We want to find the pressure at which NbAl6W (P4/mmm) has a lattice parameter c of 8.3159 Å, within 0.0100 Å. The runs are done with PBEsol in the unnamed code. Keep in mind that calculations are available only at 0, 4, 8, 12 and 16 GPa, so the answer has to be one of these settings.

A first run at 12 GPa gives 8.1897 Å. So far the result is too low. Recall that pressure usually shortens the lattice parameters. Following that, we try 4 GPa next and obtain 8.3150 Å. This is within the tolerance, so the search stops here.